For Ga8Te3Se3S2 (Cm), we search for the strain along [010] under uniaxial stress that gives a volume per atom of 26.007 Å³, with a tolerance of 0.030 Å³. The calculations use SevenNet-0+D3(BJ) in SevenNet. You can pick from 0, +1.5, +3 and +4.5 %, and no other settings are possible for the runs.

The first setting is 0 %, which gives 25.946 Å³. It helps to remember that stretching a crystal usually gives it more volume. Our value is too low, so +1.5 % is the next setting on the right side, and it gives 26.110 Å³. No available setting hits the target. The settings 0 % and +1.5 % are neighbours, and 26.007 Å³ falls between their results without either coming close enough. The best we have is 0 %, which gives 25.946 Å³. Interpolating linearly between them, the target would be reached at about +0.6 %.